The goal was to identify which of 11 crystals that contain oxygen has a shear modulus of 44.6 GPa to within 2.0 GPa. For this purpose, the shear modulus was calculated with MACE-MPA-0 in MACE, one candidate after another.

Earlier calculations provide the formation energy for each candidate, and these values are collected in the following table.

```
candidate           structure  formation energy (eV/atom)
Al5GaAg6O12             P-31m                       -1.97
CaTaO3       cubic perovskite                       -2.92
Sr2HfTiO6                P4mm                       -3.40
KTe2O6                  Fd-3m                       -1.35
Zn2SeO                   P3m1                       -0.95
Ca3ZnO4                  R-3m                       -2.65
MgCdS2O8                 Amm2                       -1.80
SnPb5O8              P4_22_12                       -1.37
CaBi2O6              P4_2/mnm                       -1.49
MgZnCdSnO4               Pmmm                       -1.41
AlNO4                     I-4                       -1.17
```

Earlier results for crystals that contain oxygen link a higher formation energy to a lower shear modulus in most cases, and this tendency served as a guide in choosing among them.

The initial calculation, for Zn2SeO, gives 16.3 GPa. As the value lies below the target, the search continued with Al5GaAg6O12, which has a lower formation energy of -1.97 eV/atom and gives 66.9 GPa. A straight line through the last two results puts the target at a formation energy of about -1.52 eV/atom. Of those left, CaBi2O6 comes nearest (-1.49 eV/atom), and it gives 43.5 GPa. This crystal is therefore the one sought, and the search ended after three runs.